It is asked at which pressure the change in volume per atom of Ge5Te3Se2 (R-3m) reaches -2.866 %, within 0.100 %. The question is answered by calculations with PET-OMat-S in UPET. The settings open to calculation are restricted to 0.5, 1, 1.5 and 2 GPa.

The first run, at 0.5 GPa, gives -1.053 %.

The first run was made at the outermost setting available, and the value it gave lies above the target. Only settings on one side therefore remain, and the next run is made at 1.5 GPa, which gives -2.896 %.

This is within the tolerance, and the search ends.

If the runs are interpolated, exactly -2.866 % corresponds to about 1.484 GPa.